**Setting the pressure to match a wanted volume per atom for SiGe (C2/c)**

At what pressure does SiGe (C2/c) reach a volume per atom of 21.26 Å³, to within 0.03 Å³? To find out, we run PBEsol calculations in GPAW 26.7.0 at several settings. Calculations are possible at 0, 0.5, 1, 1.5 and 2 GPa, and at no other settings.

To begin, we calculate at 0.5 GPa. The result is 21.32 Å³. We know that pressure lowers the volume per atom. With the current value too high, the workflow steps to 1.5 GPa and obtains 21.07 Å³. With the target bracketed by 0.5 GPa and 1.5 GPa, we pick 1 GPa from the range between them and obtain 21.19 Å³. The closest result is 21.32 Å³, from 0.5 GPa, but it is still outside the tolerance. The target 21.26 Å³ lies between the results for the neighbouring settings 0.5 GPa and 1 GPa, and a linear estimate places it at about 0.73 GPa.

The table below lists every run described above, in the order they were carried out.

| pressure (GPa) | volume per atom (Å³) |
|---|---|
| 0.5 | 21.32 |
| 1.5 | 21.07 |
| 1 | 21.19 |